Target: a lattice parameter c of 9.6883 Å ± 0.0200 Å for Ga2In3As2P3 (Cm). Runs with PBE in the unnamed plane-wave code vary the share of In replaced by Al until the target is met. Runs are possible only at 0, 33.3, 66.7 and 100 %.

The first try uses 0 % and yields 10.1729 Å.

The opening run takes an extreme setting. Its value comes out too high, so only the settings on one side stay in play. Next is 66.7 %, which gives 9.8496 Å.

The last two runs, joined by a straight line, point to about 100 %. The next run, at 100 %, the nearest available setting, gives 9.6936 Å.

The value falls within the tolerance. No further run is needed.